For In (bcc), the work function should reach 3.87 eV, within 0.01 eV. The task is to find the thickness of a film with (001) faces at which this happens. Each run is a PBE calculation in GPAW 26.7.0. The set of possible settings is 5.7, 7.6, 9.5 and 11.5 Å, and no others can be run.

At 5.7 Å, the first run gives 4.03 eV.

A value above the target at the end of the range leaves only one direction open. The run with 7.6 Å comes next and gives 3.87 eV.

The result matches 3.87 eV within the tolerance. So the search stops after two runs.